### The minimum direct gap of HfTiSi2O8 (Pmmm) as a function of biaxial strain in the (010) plane

This exercise finds the biaxial strain in the (010) plane giving HfTiSi2O8 (Pmmm) a minimum direct gap of 1.185 eV, within 0.010 eV. All runs are PBEsol calculations in SIESTA. These calculations start from structures relaxed with r2SCAN. Only the settings -4.5, -3, -1.5 and 0 % are available for runs.

The search begins at 0 %, with a result of 1.421 eV.

The first result, taken at an end of the range, was too high. This leaves only one direction open. Running with −3 % gives 1.285 eV.

The last two runs define a line that meets the target near −5.2 %. Running at −4.5 %, the nearest setting, gives 1.183 eV.

This falls within the tolerance. The search is complete after three runs.